At what biaxial strain in the (001) plane does the basal-plane product of resistivity and mean free path of ReO3 (ReO3 type) reach 13.2 ×10⁻¹⁶ Ω m², to within 0.1 ×10⁻¹⁶ Ω m²? This is answered with a series of PBEsol calculations in the unnamed plane-wave code. Only the settings -2.4, -1.2, +1.2 and +2.4 % are available for runs in this workflow.

We start at +2.4 %, which gives 13.4 ×10⁻¹⁶ Ω m². The first run used a setting at the end of the available range, and its result was too high. Only settings on one side therefore remain, and the next to try is +1.2 %, which gives 13.2 ×10⁻¹⁶ Ω m². With 13.2 ×10⁻¹⁶ Ω m² at +1.2 %, the target of 13.2 ×10⁻¹⁶ Ω m² is met and the search stops after two runs.